Candidates: 10 crystals that contain germanium. Wanted: a minimum direct gap of 3.7 eV, tolerance 0.1 eV. The minimum direct gap is computed candidate by candidate with PBE0@PBE in GPAW 26.7.0. The input structures had been relaxed with PBEsol first.

Each candidate's mean atomic mass is known in advance:

```
candidate         mean atomic mass (u)
Ge3TeSeS (P3m1)                   76.1
HfGeSn2O8 (Pmmm)                  51.4
Cd4SiGeO8 (P3m1)                  48.5
In2Ge2O7 (C2/m)                   44.3
Si4Ge5Sn (Cm)                     59.4
CdGeN2 (R-3m)                     53.3
PtGeF6 (R-3m)                     47.7
Hf3GeO8 (C2/m)                    61.3
CdGePbSe4 (I-4)                  101.2
Ca2ZrGeO6 (Amm2)                  34.0
```

Among crystals that contain germanium, a higher mean atomic mass mostly goes with a smaller minimum direct gap. This is known from earlier results. The search uses it to pick candidates.

First: In2Ge2O7. Result: 4.4 eV.

That is too high. Next comes a crystal with a higher mean atomic mass: CdGeN2, at 53.3 u. It gives 2.6 eV.

Drawing a straight line through the last two results gives a mean atomic mass of about 47.8 u. PtGeF6, at 47.7 u, is the nearest candidate left. Its result is 4.8 eV.

A straight line through the last two results puts the target at a mean atomic mass of about 50.5 u. HfGeSn2O8 comes nearest among those left, at 51.4 u. It gives 3.8 eV.

This crystal fits. The search is complete after four runs.